### Looking through crystals that contain cadmium for a given shear modulus

Among 11 crystals that contain cadmium, I searched for one with a shear modulus of 28.2 GPa, within 2.0 GPa. The calculations used PET-OMat-S in UPET 0.3.1, one candidate per run. The mean nearest-neighbour distance of every candidate is already known from earlier calculations. I have listed them below.

```
candidate	structure	mean nearest-neighbour distance (Å)
MgCd2HgS4	I-42m	2.5109
Mn3Cd2Ni3C2	P4mm	2.0945
Zn4CdTe2Se2S	Cm	2.4981
CdAg2SiTe4	Ama2	2.6708
Cd2Ge2As3P	C2	2.4708
CdGeB2C	Pmn2_1	1.9511
CdSe	rock salt	2.8742
Mg3Zn2CdTe6	P31m	2.7407
MgCdNi4O8	I-4m2	1.9436
MgZnCd2Te2S2	P1	2.5249
Ga4CdAu	Pmn2_1	2.6917
```

I went by a trend seen in earlier results for crystals that contain cadmium. Those with a larger mean nearest-neighbour distance mostly have a lower shear modulus.

I started with CdAg2SiTe4, which gives 7.8 GPa. The result is below the target. I moved to a crystal with a smaller mean nearest-neighbour distance, Cd2Ge2As3P with 2.4708 Å. It comes out at 27.8 GPa. That matches the target of 28.2 GPa. The search ends with this crystal, after two runs.